Our goal: tune the biaxial strain in the (0001) plane until the mean nearest-neighbour distance of PdTe2 (CdI2 type) comes to 2.7186 Å, to within 0.0020 Å. Each run is a PBEsol calculation done in VASP. The settings we can run are 0, +1.2, +2.4 and +3.6 %, and those are the only ones available to us.

A first run at +3.6 % gives 2.7316 Å. The value so far is too high. We know that stretching a crystal usually moves its atoms apart, so the next setting should be on the side this points to. That is +1.2 %, and it gives 2.7076 Å.

If we draw a straight line through the last two points, it hits the target near +2.3 %. So we run at +2.4 %, the closest available setting, and get 2.7192 Å. This is close enough to 2.7186 Å, and we can stop after three runs.